# Screening crystals that contain tin for a target longitudinal speed of sound

This search looks among 12 crystals that contain tin for one with a longitudinal speed of sound of 7.0 km/s, within 0.2 km/s. Candidates are calculated one by one with PBE in GPAW 26.7.0.

The mean atomic mass is known for all candidates. It is listed below.

| candidate | mean atomic mass (u) |
|---|---|
| TiSnO4 (P-42_1m) | 38.4 |
| BeSnAs2 (R3m) | 69.4 |
| Cs2SnBr6 (Fm-3m) | 96.0 |
| SnSe (rock salt) | 98.8 |
| CsKSnCl6 (F-43m) | 55.9 |
| Cs2SnCl6 (Fm-3m) | 66.4 |
| Sr2TiSnO6 (Fm-3m) | 43.8 |
| ZrPtSn (half-Heusler) | 135.0 |
| Cs2SnI6 (Fm-3m) | 127.3 |
| TiGe2SnO6 (R3m) | 40.8 |
| NaSnSb (P6_3mc) | 87.8 |
| HfSi2SnO8 (I-4m2) | 40.1 |

Earlier results for crystals that contain tin show a trend. Those with a higher mean atomic mass mostly have a lower longitudinal speed of sound. We use this to guide the choice.

For TiSnO4, the first candidate, the calculated longitudinal speed of sound is 7.6 km/s.

The result is above the target. The next choice is Sr2TiSnO6, with a higher mean atomic mass of 43.8 u. It gives 7.1 km/s.

The result is close enough to the target of 7.0 km/s. This crystal is the answer, found after two runs.